Here the goal is a Young's modulus of 240 GPa, to within 9 GPa, among 11 crystals that contain tantalum. I did the calculations one by one with PET-OMat-S in UPET.

The table below lists the formation energy of every candidate, as known from earlier calculations.

| candidate | formation energy (eV/atom) |
|---|---|
| TaPd3 (Cu3Au type) | -0.3261 |
| TaNb2 (Fmmm) | 0.0019 |
| Ta3Si4Ge2 (C2) | -0.3663 |
| TaNb2Co3 (Cm) | -0.0110 |
| Ta3ZnGa (Cmmm) | -0.1024 |
| Ta2Nb3CN4 (I4/mmm) | -0.8848 |
| Zr4Ta2CN5 (P3m1) | -1.1343 |
| Ta3Nb3P4N2 (P1) | -0.7435 |
| Ta5CrC3N3 (Imm2) | -0.6107 |
| TiTa2Co9 (P4/mmm) | -0.2503 |
| TiTaNb2C2 (P3m1) | -0.5713 |

For crystals that contain tantalum, earlier results show that those with a higher formation energy mostly have a lower Young's modulus, so I used that to guide the choice.

For Ta5CrC3N3, my first candidate, the Young's modulus is 390 GPa.

Since the value is too high, the next choice is Ta3ZnGa, whose formation energy is higher at -0.1024 eV/atom. The result is 244 GPa.

So this crystal is the answer, after two runs.